Which of the crystals of space group I4/mmm meets the entropy at 298 K requirement

The task is to find which of 15 crystals of space group I4/mmm has an entropy at 298 K of 25.30 J/(K·mol of atoms), within 1.00 J/(K·mol of atoms). We calculate the entropy at 298 K one candidate at a time with PBEsol in VASP 6.6.1.

Earlier calculations supply the volume per atom for every candidate. The table collects these values.

```
candidate  volume per atom (Å³)
Ti4Al3Cu                   15.2
La2Bi                      32.7
ZrPd2                      16.7
Zr2HfN3                    11.7
HfTi2CN2                   10.4
Zr2TiC3                    11.9
Al3Mo2                     15.1
LaRu2As2                   18.3
AuPdSn                     18.5
CaRu2As2                   17.7
LaOs2Si2                   17.5
ScNi2Si2                   13.6
Al3W2                      15.2
SrRh2Ge2                   18.6
NbNi3                      11.9
```

For crystals of space group I4/mmm, earlier results link a larger volume per atom to a higher entropy at 298 K in most cases, and the search follows this trend.

The search begins with LaOs2Si2. Its entropy at 298 K comes out at 30.13 J/(K·mol of atoms).

Above target. Next comes Al3Mo2, with a smaller volume per atom (15.1 Å³), and the result is 25.82 J/(K·mol of atoms).

That result matches the target within the tolerance, and this crystal is the one the search looks for.